Finding the share of Hf replaced by Ti at which HfN (rock salt) reaches a target mean nearest-neighbour distance

The mean nearest-neighbour distance of HfN (rock salt) is to reach 2.20 Å, within 0.01 Å, by a suitable choice of share of Hf replaced by Ti. Calculations with PET-MAD-S 1.6 in UPET find it. The available settings are limited to 0, 33.3, 66.7 and 100 %.

Start at 66.7 %: the result is 2.14 Å. Too low. A single run does not tell the direction, so we try 0 % as well and get 2.26 Å. A linear estimate gives about 33 %. The nearest setting that can be run is 33.3 %. It gives 2.20 Å. Close enough to 2.20 Å, within the tolerance. Done.

The complete sequence of runs is given in the table that follows.

| share replaced (%) | mean nearest-neighbour distance (Å) |
|---|---|
| 66.7 | 2.14 |
| 0 | 2.26 |
| 33.3 | 2.20 |